Screening crystals of four elements for a target effective electron mass

Task: find which of 14 crystals of four elements has an effective electron mass of 0.28 mₑ, within 0.02 mₑ. The effective electron mass is calculated for one candidate at a time, with SCAN in VASP.

Earlier runs already give the band gap for all candidates. See the table.

```
candidate           band gap (eV)
AlGaInAs3 (P3m1)            0.396
Ba2ZrTiO6 (Fm-3m)           2.780
LaTaSn2O6 (Fm-3m)           1.514
BaNa2SiS4 (I-42m)           3.352
GaAgHg2S4 (Pmn2_1)          0.506
Cs2AgBiBr6 (Fm-3m)          1.436
YAl3In4N8 (Cm)              1.305
YAlAsP (R3m)                1.718
LuYAl2O6 (P-3m1)            4.206
InB2PN2 (P3m1)              0.631
Sr2ZrHfO6 (Fm-3m)           4.053
BaSrTi2O6 (Pmm2)            2.426
Ba2ZrPbO6 (P4/mmm)          0.761
BaHfP2O8 (P-3m1)            5.111
```

For crystals of four elements, earlier results show a trend: those with a larger band gap mostly have a larger effective electron mass. The search uses this. The first run is on YAl3In4N8. It gives 0.18 mₑ. Too low. We choose YAlAsP, with a larger band gap of 1.718 eV. It gives 0.62 mₑ. A linear estimate puts the target at about 1.399 eV in band gap. The nearest candidate left is Cs2AgBiBr6, with 1.436 eV. Result: 0.29 mₑ. This crystal fits the target 0.28 mₑ. The search ends here, after three runs.